# Screening crystals of space group Pa-3 by linear thermal expansion coefficient at 300 K

We search 10 crystals of space group Pa-3 for a linear thermal expansion coefficient at 300 K of 6.8 ×10⁻⁶/K within 0.2 ×10⁻⁶/K, computing one candidate at a time with PET-OMAD-S in UPET 0.3.1.

Earlier calculations give the formation energy for every candidate. We collect these values in the following table.

| candidate | formation energy (eV/atom) |
|---|---|
| RhSe2 | -0.4659 |
| RuTe2 | -0.3177 |
| PdSb2 | -0.3702 |
| PtSb2 | -0.4863 |
| PtAs2 | -0.5224 |
| PdAs2 | -0.3443 |
| PtP2 | -0.7801 |
| AuSb2 | -0.0866 |
| CuS2 | -0.1977 |
| RuS2 | -0.7150 |

The choice follows a trend from earlier results for crystals of space group Pa-3. Where the formation energy is higher, the linear thermal expansion coefficient at 300 K is mostly larger as well.

For RhSe2, the first candidate, you obtain 10.2 ×10⁻⁶/K.

That is too high, so the next candidate has a lower formation energy: RuS2, with -0.7150 eV/atom. It gives 6.7 ×10⁻⁶/K.

That matches the target of 6.8 ×10⁻⁶/K, and the search ends after two runs.